## Screening crystals that contain silicon by band gap

This section searches 12 crystals that contain silicon for a band gap of 5.833 eV within 0.200 eV. Each candidate is calculated in turn with PBE0@PBE in GPAW 26.7.0. The crystal structures come from an earlier relaxation with r2SCAN. Each candidate comes with a known mean atomic mass, collected in the table below.

```
candidate     structure  mean atomic mass (u)
SiC         zinc blende                 20.05
Hf2SiGeO8          C2/m                 48.81
Mg2SiGeP4           I-4                 34.15
HfZn4SiO8           I-4                 42.58
SiGePb2O8          C2/m                 53.59
HfSiC2           P6_3mc                 57.65
Si2GeSnO8           P-1                 31.29
SiC            wurtzite                 20.05
HfSi2N4            Imma                 41.53
SiO2             P3_221                 20.03
SiO2             P6_222                 20.03
Mg4Si3GeN8           P1                 22.89
```

Among crystals that contain silicon, a higher mean atomic mass mostly goes with a smaller band gap, according to earlier results. The search uses this to pick the next candidate.

The search starts at HfZn4SiO8, whose band gap is 5.057 eV.

Since the result is too low, the next candidate has a lower mean atomic mass. We choose HfSi2N4 (41.53 u) and obtain 2.579 eV.

With HfSi2N4, the search moves away from the target instead of toward it, so the mean atomic mass is not the only factor. Since the result is too low, the next candidate has a lower mean atomic mass. We choose Mg4Si3GeN8 (22.89 u) and obtain 5.873 eV.

This crystal is the one the search looks for, so it ends here.